# Single layers: crystal with a given minimum direct gap

Task: among 14 single layers, find one with a minimum direct gap of 1.285 eV (tolerance 0.100 eV). Method: LAK, in VASP, one candidate per run.

The table lists the mean nearest-neighbour distance of each candidate as obtained in earlier calculations.

| candidate | mean nearest-neighbour distance (Å) |
|---|---|
| MoO3 | 1.760 |
| ScGe2SbS5 | 2.677 |
| GeSeS | 2.485 |
| W3MoSe8 | 2.546 |
| SrBiO2F | 2.279 |
| ScAlO3 | 1.920 |
| Zr2TiSe3S3 | 2.537 |
| MgCl2 | 2.502 |
| SrBiTe2F | 2.820 |
| InSbTe2S | 2.896 |
| WTeSe | 2.619 |
| GaN | 1.856 |
| AgBiCl4 | 2.744 |
| AlS | 2.311 |

The choice is guided by earlier results for single layers, in which those with a larger mean nearest-neighbour distance mostly have a smaller minimum direct gap.

The first candidate is MoO3. Its minimum direct gap: 3.513 eV. Above the target, so the choice moves to a larger mean nearest-neighbour distance. SrBiO2F (2.279 Å) gives 1.913 eV. Linear estimate from the last two results: mean nearest-neighbour distance about 2.483 Å. Closest remaining candidate: GeSeS, at 2.485 Å. Result: 1.267 eV. This crystal is the one sought, and the search ends.